**Searching among crystals of four elements for a prescribed band gap**

Among 11 crystals of four elements, we look for one whose band gap comes to 6.27 eV within 0.20 eV, calculating the band gap with HSEsol in VASP 6.6.1 for one candidate after another. All structures had first been relaxed with PBE, and the present calculations were carried out on these relaxed structures.

The candidates are listed below together with their mean atomic mass, which is known already.

| candidate | structure | mean atomic mass (u) |
|---|---|---|
| Ba2CdOsO6 | Fm-3m | 67.33 |
| NaCaIn3P4 | P-43m | 59.05 |
| ZnGeSeS | Pmm2 | 62.26 |
| LaYAl2O6 | R32 | 37.78 |
| MgHgTeSe | Pmm2 | 107.87 |
| LuY2ScO6 | R3 | 49.37 |
| Al12SbAs9P2 | Pm | 49.24 |
| CdHgSeS | P3m1 | 106.01 |
| Pt2Pb3SeS4 | Cm | 121.90 |
| Ag3Bi2SbS6 | P-3m1 | 87.97 |
| LaZnSbSe | P4/nmm | 101.26 |

Earlier results for crystals of four elements show that those with a higher mean atomic mass mostly have a smaller band gap. This guides the choice among the candidates.

The first candidate is MgHgTeSe, whose band gap comes out as 1.02 eV.

This is too low, so a crystal with a lower mean atomic mass comes next: LaYAl2O6, whose mean atomic mass is 37.78 u. It gives 6.17 eV.

With this value inside the tolerance, the crystal in question has been found.